The question addressed here is which biaxial strain in the (111) plane yields a volume per atom of 35.16 Å³ for Sn (diamond), within 0.08 Å³. It is answered by PET-MAD-S 1.6 calculations in UPET 0.3.1. Only the settings -1, 0, +1 and +2 % could be sampled in the runs.

Starting at 0 %, the calculation yields 35.64 Å³. It is known that stretching a crystal usually gives it more volume. With the value so far too high, -1 % was therefore calculated next, giving 35.15 Å³. The target value, 35.16 Å³, is thus reached within the tolerance, and the search was stopped. The setting that would give exactly 35.16 Å³ is estimated by interpolation to be about -0.98 %.